Finding the biaxial strain in the (10-10) plane that gives SrRu2O6 (P-31m) its wanted in-plane stress

The aim is to find the biaxial strain in the (10-10) plane at which SrRu2O6 (P-31m) attains an in-plane stress of 0.96 GPa, to within 0.20 GPa. Calculations with r2SCAN+rVV10 in the unnamed plane-wave code provide the answer. Runs are available at -1.6, -0.8, +0.8 and +1.6 % and at no other settings.

Starting at +1.6 %, we find 1.93 GPa. The search now has a value that is too high. Because more stretching needs more tensile stress, it turns to +0.8 %, and this run produces 0.93 GPa. With this result inside the tolerance, the search concludes.